Screening crystals that contain beryllium for a chosen elastic constant C11

Among 12 crystals that contain beryllium, I want the one whose elastic constant C11 comes to 156.2 GPa within 4.0 GPa. The elastic constant C11 is calculated with PBEsol in the unnamed plane-wave code, candidate by candidate.

For each candidate the mean nearest-neighbour distance is already known from earlier calculations, as follows.

```
candidate,structure,mean nearest-neighbour distance (Å)
MgBe3,P-6m2,2.3416
BeAg2SnS4,I-4,2.2449
Mg4BeSe5,I-4,2.4020
BeCd5Te4Se2,P3m1,2.6406
ZnBe3SeS3,R3m,2.1461
ZnBe3Se4,P-43m,2.2609
ZnBeTe2,I-42d,2.4817
Be2GeSnAs4,I-4,2.3137
Mg2BeCd2Te5,R3m,2.6815
BeCdSi2As4,I-4,2.3416
BeCd5Se3S3,P3m1,2.4556
BeAl2SiP4,I-42m,2.2443
```

For crystals that contain beryllium, earlier results suggest that the elastic constant C11 is mostly lower where the mean nearest-neighbour distance is larger. I pick candidates on that basis.

1. For Mg2BeCd2Te5, the first candidate, the elastic constant C11 is 60.3 GPa.
2. Below target, so I go to BeAl2SiP4, with a smaller mean nearest-neighbour distance of 2.2443 Å, and get 139.3 GPa.
3. Drawing a straight line through the last two points, I expect the target near a mean nearest-neighbour distance of 2.1508 Å. I take ZnBe3SeS3 (2.1461 Å) and get 155.4 GPa.

This is the crystal I was looking for, and the search ends after three runs.